# Locating a crystal of a given elastic constant C11 among crystals that contain oxygen

Among 11 crystals that contain oxygen, we look for an elastic constant C11 of 147 GPa, within 7 GPa, and run MACE-MPA-0 in MACE 0.3.16 on one candidate at a time.

The table below lists the formation energy of every candidate from earlier calculations.

| candidate | structure | formation energy (eV/atom) |
|---|---|---|
| Zn2SiSnO6 | R-3 | -1.88 |
| CuO | zinc blende | -0.57 |
| Zr3Sn2Pb5O15 | R3m | -2.17 |
| Lu2O3 | P-3m1 | -3.77 |
| CaHfO2 | R3m | -2.62 |
| AlGaAg2O4 | P-6m2 | -1.73 |
| Hf2SiGeO8 | I-4 | -3.03 |
| K2TaSbO6 | P4/mmm | -2.24 |
| Hf4Cd3SnO12 | Im-3 | -2.68 |
| BaGeSO2 | P4/mmm | -1.54 |
| MgZn2CdO4 | R3m | -1.72 |

Earlier results for crystals that contain oxygen show that those with a higher formation energy mostly have a lower elastic constant C11. This guides the choice of candidates.

Zr3Sn2Pb5O15 comes first and gives 209 GPa.

The result exceeds the target. We therefore pick BaGeSO2, whose formation energy is higher at -1.54 eV/atom, and obtain 151 GPa.

It is the crystal the search is after, so no further candidate is checked.